Problem: at which biaxial strain in its plane does the minimum direct gap of Bi2Sb4Te3Se6 (single layer) reach 1.176 eV, to within 0.020 eV? We answer this with PBE+D3(BJ) calculations in CP2K. Before the calculations, all structures were relaxed with a different method, PBE. Keep in mind that calculations are available only at -2.4, -1.2, 0, +1.2 and +2.4 %, so the answer has to be one of these settings.

A first run at 0 % gives 1.027 eV.

Too low. To learn which direction helps, we make a second run at -2.4 % and obtain 1.179 eV.

The target is met within the tolerance, and the search is complete.